**Screening crystals that contain phosphorus by estimated Vickers hardness**

The question is which of 9 crystals that contain phosphorus comes within 0.20 GPa of an estimated Vickers hardness of 4.93 GPa. Calculations with PET-OMAD-S in UPET check one candidate at a time.

Each candidate already has a calculated bulk modulus. The values are these:

```
candidate,structure,bulk modulus (GPa)
In6AsP5,Cm,63.0
Ga2PN,P3m1,108.5
Al4GaInAs2P4,C2,74.3
Ga2PN,P-4m2,114.3
AlGa2SbP2,P3m1,67.9
Al2GaInSb2P2,Cm,59.1
Ga2AsP,P-4m2,71.4
Al2In3Sb3P2,Imm2,54.0
Al2AsP,P3m1,74.2
```

In crystals that contain phosphorus, a higher bulk modulus usually comes with a higher estimated Vickers hardness, according to earlier results. The search relies on this.

The search begins with Al2In3Sb3P2, whose estimated Vickers hardness is 3.44 GPa. The value is too low. Next comes Ga2AsP, with a higher bulk modulus of 71.4 GPa, and it gives 6.15 GPa. A straight line through the last two results puts the target at a bulk modulus of about 63.6 GPa. Of the remaining candidates, In6AsP5 comes closest (63.0 GPa) and gives 4.64 GPa. A linear estimate points to a bulk modulus of roughly 64.6 GPa. The closest remaining candidate is AlGa2SbP2, with 67.9 GPa. It yields 5.42 GPa. The search ends without a match. The results so far and the search rule place the wanted crystal at a bulk modulus between 63.0 GPa and 67.9 GPa, but no untried candidate falls in that range. The closest result is that of In6AsP5, at 4.64 GPa.